Setting the volume per atom of SrTi2PbO6 (P4/mmm) by adjusting the biaxial strain in the (001) plane

Using r2SCAN+rVV10 as run in VASP, calculations are performed for SrTi2PbO6 (P4/mmm) at several values of the biaxial strain in the (001) plane until its volume per atom lies within 0.03 Å³ of 12.31 Å³. It should be kept in mind that the runs are restricted to the settings -2, -1, 0, +1 and +2 %.

The initial run is made at 0 % and gives 11.98 Å³.

So far the value is too low. Since stretching a crystal usually gives it more volume, the next setting should lie on the side that corrects this, and +1 % was chosen. It gave 12.14 Å³.

Drawing a straight line through the last two runs places the target near +2.1 %. The closest setting that can be used is +2 %, and there the result is 12.30 Å³.

The value now agrees with the target of 12.31 Å³ within the tolerance, and the search is complete after three runs.